### Selecting a crystal by transverse speed of sound among crystals of space group I4/mmm that contain molybdenum

Of 9 crystals of space group I4/mmm that contain molybdenum, one with a transverse speed of sound of 3.446 km/s, within 0.020 km/s, is sought. Each candidate is calculated in turn with EAM in LAMMPS. Mean nearest-neighbour distance of the candidates, from earlier calculations:

\begin{tabular}{lr}
\hline
candidate & mean nearest-neighbour distance (Å) \\
\hline
TiMo8 & 2.72 \\
TiMo2 & 2.75 \\
Ta2Mo3 & 2.76 \\
W4Mo3 & 2.74 \\
TaMo2 & 2.76 \\
TaW5Mo2 & 2.75 \\
WMo8 & 2.73 \\
WMo2 & 2.73 \\
Ta2Mo5 & 2.76 \\
\hline
\end{tabular}

Trend for crystals of space group I4/mmm that contain molybdenum from earlier results: larger mean nearest-neighbour distance, mostly lower transverse speed of sound. The candidates are chosen accordingly. The first candidate is TaW5Mo2. Its transverse speed of sound: 2.843 km/s. Since the last result is too low, the next candidate has a smaller mean nearest-neighbour distance: TiMo8, at 2.72 Å, giving 3.446 km/s. The target is 3.446 km/s, and this crystal meets it. Total: two runs.